## Target shortest interatomic distance for TlBr (CsCl type): search over isotropic strain

At which isotropic strain does the shortest interatomic distance of TlBr (CsCl type) reach 3.38 Å, within 0.01 Å? Calculations with LDA in the unnamed plane-wave code answer this. The available settings are -3, -1.5, 0, +0.5 and +1.5 %. Runs at other settings are not possible.

Starting at 0 %, the result is 3.33 Å. The current value is too low. Since stretching the lattice lengthens the bonds, the next run uses +0.5 %, which gives 3.34 Å.

From a straight line through the last two results, the target lies near +2.50 %. At +1.5 %, the closest available setting, the result is 3.38 Å. This is within the tolerance, so the search ends.